Candidates: 10 crystals that contain zinc. Target: a mean nearest-neighbour distance of 1.89 Å, within 0.03 Å. Method PBE, code VASP 6.6.1, one candidate per run.

The following table gives the known mean atomic mass of every candidate.

<table>
<tr><th>candidate</th><th>mean atomic mass (u)</th></tr>
<tr><td>ZnRePb2O6 (Fm-3m)</td><td>76</td></tr>
<tr><td>Mg2Zn2Ge3SnO12 (R3)</td><td>35</td></tr>
<tr><td>Zn6SnPbO2 (Fm-3m)</td><td>75</td></tr>
<tr><td>Zn2GeO3 (P6_3mc)</td><td>42</td></tr>
<tr><td>ZnCd3Se4 (Pmm2)</td><td>90</td></tr>
<tr><td>MgZn2CdTe4 (Pmm2)</td><td>97</td></tr>
<tr><td>Zn7HgSeS7 (Pm)</td><td>60</td></tr>
<tr><td>ZnGeN2 (R3m)</td><td>42</td></tr>
<tr><td>NaZnSb (P4/nmm)</td><td>70</td></tr>
<tr><td>Zn4Se3O (P-43m)</td><td>64</td></tr>
</table>

For crystals that contain zinc, previous results link a higher mean atomic mass to a larger mean nearest-neighbour distance in most cases, which informs the next choice.

The first candidate is Zn4Se3O, with a calculated mean nearest-neighbour distance of 2.23 Å. This is too high, so the next candidate has a lower mean atomic mass: ZnGeN2, with 42 u. It gives 1.89 Å. The target value 1.89 Å is met by this crystal, and the search stops.